To find the biaxial strain in the (11-20) plane that brings the strain normal to the plane of CdSe (wurtzite) to -0.590 % (within 0.200 %), I ran a series of bond-order calculations with LAMMPS 22 Jul 2025. For this one, runs can be done at -1.6, -0.8, +0.8 and +1.6 % and nowhere in between.

A first calculation at -1.6 % comes out at 1.699 %. The value so far is too high. Since a crystal that is stretched in a plane usually gets thinner across it, the next setting to try is +0.8 %, and that gives -0.682 %. The result is within the tolerance around the target, which ends the search after two runs.